The band gap of crystals that contain lanthanum and a search for a target value

Using SIESTA with PBEsol+U, the band gap is calculated for one candidate at a time, to find which of 9 crystals that contain lanthanum has a value of 3.56 eV, within 0.06 eV. For the relaxation of the crystal structures, PBEsol was used, a different method from the one behind these values. The mean atomic mass of each candidate is already known and is listed in the table below.

| candidate | structure | mean atomic mass (u) |
|---|---|---|
| NaLiLa2Hf4O12 | P1 | 60.7 |
| LaNbO4 | Pmc2_1 | 49.3 |
| KLaTi2O6 | Pmm2 | 37.0 |
| NaLiLa2Sn4O12 | Pm | 48.7 |
| La2MoO6 | I-42m | 52.2 |
| La2CrO6 | I-42m | 47.3 |
| NaLiLa2Ti4O12 | P1 | 34.6 |
| LaYAl2O6 | I-42m | 37.8 |
| La2WO6 | I-42m | 62.0 |

Among crystals that contain lanthanum, a higher mean atomic mass has mostly been found together with a larger band gap in earlier results, so this helped decide which candidate to try next.

The search starts with La2WO6, which gives 4.05 eV. Since the result is above the target, a crystal with a lower mean atomic mass is chosen next. This is NaLiLa2Hf4O12, whose mean atomic mass is 60.7 u, and it gives 3.71 eV. This is too high, so the next candidate has a lower mean atomic mass: La2MoO6, with 52.2 u. It gives 3.60 eV. This result is close enough to the target of 3.56 eV, so the search ends with this crystal after three runs.